Calculations with r2SCAN in VASP are used to search 9 crystals of two elements for one with a mean nearest-neighbour distance of 2.6455 Å, within 0.0100 Å. Only one candidate is calculated at a time.

Values of mean atomic mass, already available for all candidates, are listed here.

```
candidate             mean atomic mass (u)
PdTe (rock salt)                       117
MgTe (P4_2/mnm)                         76
Al2Ir (I4/mmm)                          82
CdAg (P4/mmm)                          110
GeO2 (P3_221)                           35
Mg2Ni (antifluorite)                    36
InBi (C2/m)                            162
TiV2 (cubic Laves)                      50
Hf2Co (I4/mcm)                         139
```

Earlier results for crystals of two elements show a tendency for a higher mean atomic mass to go with a larger mean nearest-neighbour distance, and this tendency guides the search. The search is begun with Mg2Ni, for which 2.6334 Å is obtained. This is too low, so a crystal with a higher mean atomic mass is taken next: MgTe, whose mean atomic mass is 76 u. It gives 2.7795 Å. This is too high, so a crystal with a lower mean atomic mass is taken next: TiV2, whose mean atomic mass is 50 u. It gives 2.6522 Å. Since the target of 2.6455 Å is met within the tolerance, this crystal is taken as the answer.